## In search of the right strain along [11-20] under uniaxial stress: the volume per atom of Ge (P6_3/mmc)

At which strain along [11-20] under uniaxial stress does the volume per atom of Ge (P6_3/mmc) come to 23.066 Å³, within 0.020 Å³? I tried to answer this with PBEsol calculations in GPAW 26.7.0. Only the following settings could be computed: 0, +0.8, +1.6 and +2.4 %.

I began with 0 %, which gives 22.955 Å³. So far the value was too low. It is well established that stretching a crystal usually gives it more volume, so the next setting to try was +0.8 %, and it gave 23.062 Å³. Since this is within the tolerance, there was no need for another run.